Using SevenNet with SevenNet-0, we search for the biaxial strain in the (001) plane at which the minimum optical phonon frequency of SiCO4 (P2) comes to 87 cm⁻¹ within 1 cm⁻¹. The choice is restricted to the settings 0, +1.5, +3 and +4.5 %, since runs are possible at these values only.

At 0 %, the starting point, the result is 90 cm⁻¹. With the first run already at an end of the range and its value too high, there was just one direction left to go. Moving that way to +3 % gave 83 cm⁻¹. A linear estimate through the two most recent results points to about +1.3 %. At +1.5 %, the nearest setting available, we get 87 cm⁻¹. Since this lies within the tolerance, no further runs are needed.